## Finding the biaxial strain in the (010) plane at which TiVSi2 (Pmm2) reaches a target mean nearest-neighbour distance

At which biaxial strain in the (010) plane does the mean nearest-neighbour distance of TiVSi2 (Pmm2) reach 2.550 Å, within 0.001 Å? Runs with MACE-MPA-0 in MACE answer this. Runs are restricted to -1.2, 0, +1.2 and +2.4 %, and the search is confined to these settings.

The search begins at 0 %, with a result of 2.547 Å. That is too low, and one run does not show which way to go, so a second run follows at +1.2 %. It gives 2.542 Å. A straight line through the last two runs reaches the target at about -0.7 %. The nearest available setting, -1.2 %, gives 2.550 Å. Since the result is within the tolerance, the search ends.